There are 12 crystals that contain gallium to choose from, and the aim is a minimum direct gap of 1.8 eV, within 0.1 eV. Each candidate's minimum direct gap is computed separately at the r2SCAN level in the unnamed code. The table below lists the formation energy of each candidate, taken from calculations carried out previously.

| candidate | structure | formation energy (eV/atom) |
|---|---|---|
| SrTiGa2O6 | P4/mmm | -2.1172 |
| AlGa2Sb2As | Imm2 | -0.3228 |
| Ga2SbAs | Pmm2 | -0.3105 |
| YGa3O6 | R3 | -2.4634 |
| LaGaO3 | R-3c | -2.9662 |
| Ga3InAs4 | P3m1 | -0.4019 |
| GaAs | wurtzite | -0.4486 |
| Al2GaAs2P | P3m1 | -0.6056 |
| Ga5InN6 | P3m1 | -0.5139 |
| Ga2InAs3 | Imm2 | -0.4234 |
| Ga2In4As3P3 | Cm | -0.3925 |
| GaInN2 | P-3m1 | -0.0862 |

In earlier results for crystals that contain gallium, the formation energies and minimum direct gaps have mostly moved in opposite directions, a higher formation energy usually meaning a smaller minimum direct gap. The selection follows this pattern.

1. The calculation for AlGa2Sb2As, the first candidate, yields 1.0 eV.
2. To raise the result, a candidate with a lower formation energy is needed, and Al2GaAs2P (-0.6056 eV/atom) is calculated next, giving 1.9 eV.

This is the crystal that was looked for, and no further candidates need be examined.